# Sr2Al2GaGe (Pmm2): setting the mean nearest-neighbour distance through the choice of biaxial strain in the (100) plane

I searched for the biaxial strain in the (100) plane that gives Sr2Al2GaGe (Pmm2) a mean nearest-neighbour distance of 2.850 Å, accepting a deviation of 0.002 Å. All runs used PET-OMat-S with UPET. The available settings are limited to -0.75, 0, +0.75 and +1.5 %, so the answer has to be taken from among these.

At 0 %, the calculation gives 2.831 Å. At this point the result is too low. It is known that stretching a crystal usually moves its atoms apart, so the search moves to +1.5 %. This gives 2.850 Å. This agrees with 2.850 Å within the tolerance, so no further runs are needed.